### Volume per atom of As (R-3m) as a function of biaxial strain in the plane normal to [001]

PBEsol calculations in the unnamed plane-wave code locate the biaxial strain in the plane normal to [001] that gives As (R-3m) a volume per atom of 19.74 Å³, within 0.02 Å³. The setup permits calculations at -1.82, -1.63, 0, +0.3 and +3.63 % and at no other settings.

The search begins at +0.3 %, which gives 19.81 Å³.

The current result is too high, and stretching a crystal usually gives it more volume. The search therefore tries 0 % next and obtains 19.75 Å³. That meets the target of 19.74 Å³ within the tolerance, and the search stops.